A search through cobalt-doped crystals that contain platinum for a given change in volume per atom

One of 11 cobalt-doped crystals that contain platinum is wanted with a change in volume per atom of −0.99 %, within 0.05 %. Candidates are calculated one at a time with PET-OMat-S, using UPET 0.3.1.

Earlier calculations already provide the distance to the site's neighbours of each candidate, listed in the table below.

| candidate | crystal structure | defect | mean distance to neighbours (Å) |
|---|---|---|---|
| PtRu | R-3m | Co-doped, +1% biaxial strain in the (0001) plane, cell of 32 atoms | 2.7354 |
| TiPtGe | half-Heusler | Co-doped, cell of 24 atoms | 2.4753 |
| PdPt5Si3 | C2 | Co-doped, cell of 36 atoms | 2.6545 |
| MnNi9Pt2 | Cmmm | Co-doped, cell of 24 atoms | 2.5086 |
| PtSb2 | Pa-3 | Co-doped, cell of 24 atoms | 2.5835 |
| Pt3IrSi4 | Pm | Co-doped, cell of 32 atoms | 2.5910 |
| YPtSb | half-Heusler | Co-doped, cell of 48 atoms | 2.7646 |
| MnPtSn | half-Heusler | Co-doped, cell of 24 atoms | 2.6476 |
| Hg2Pt | P4/mmm | Co-doped, cell of 24 atoms | 2.8067 |
| FePt3 | P4/mmm | Co-doped, cell of 32 atoms | 2.7066 |
| Pd2Pt | P-3m1 | Co-doped, cell of 24 atoms | 2.7501 |

The choice is guided by a trend seen in earlier results for cobalt-doped crystals that contain platinum: those with a larger distance to the site's neighbours mostly have a larger change in volume per atom as well.

The first candidate is Co-doped PdPt5Si3, and its change in volume per atom comes out at −1.15 %. Since the value is below the target, the search moves to a crystal with a larger distance to the site's neighbours, namely Co-doped FePt3 (2.7066 Å), which gives −0.96 %. With that, the target of −0.99 % is met within the tolerance, and the search has found its crystal after two runs.